## Selection among films that contain tin by surface energy

The aim is to identify, among 12 films that contain tin, a crystal whose surface energy is 0.49 J/m² within 0.04 J/m². Candidates are calculated sequentially with PBEsol, using Quantum ESPRESSO.

The candidates and their mean nearest-neighbour distance, known from earlier calculations, are as follows.

```
candidate          crystal structure    film  mean nearest-neighbour distance (Å)
GeSnO4(001)                   P2_1/c   4.9 Å                                 1.85
La2CdSnO6(001)                P2_1/c   6.0 Å                                 2.11
SnS(010)                        Pnma   4.0 Å                                 2.56
Cu2PdSn(010)                  P2_1/m   4.4 Å                                 2.59
SnPb2Te2Se(11-20)              P-3m1   4.4 Å                                 2.87
Sn2SeS(11-20)                   R-3m   4.1 Å                                 2.65
CuAuSn2(10-10)                 P-3m1   7.3 Å                                 2.63
Nb2CoCuSn2(11-20)               P3m1   8.7 Å                                 2.52
Cd2SnO4(010)                    Pbam   5.0 Å                                 2.09
SiSn(11-20)                NiAs type   7.6 Å                                 2.74
VSnO4(100)                      Cmmm  13.0 Å                                 1.90
CoCuSn2(10-10)                 P-3m1   6.9 Å                                 2.49
```

For films that contain tin, earlier results indicate that the surface energy is mostly lower where the mean nearest-neighbour distance is larger. This trend is used to select the next candidate.

1. The first candidate is CoCuSn2(10-10), with a calculated surface energy of 1.22 J/m².
2. With the value too high, the next choice is SnPb2Te2Se(11-20), whose mean nearest-neighbour distance of 2.87 Å is larger. The calculation gives 0.27 J/m².
3. Joining the two latest results by a straight line gives a mean nearest-neighbour distance of roughly 2.78 Å for the target. Among those left, SiSn(11-20), with 2.74 Å, lies nearest. Its result is 0.74 J/m².

The search concludes with no crystal identified. By the guiding rule and the values obtained in three runs, the mean nearest-neighbour distance of the wanted crystal should lie between 2.74 Å and 2.87 Å. Among the candidates not yet tried, none has a mean nearest-neighbour distance in that range. Of the results, SnPb2Te2Se(11-20) came closest, at 0.27 J/m².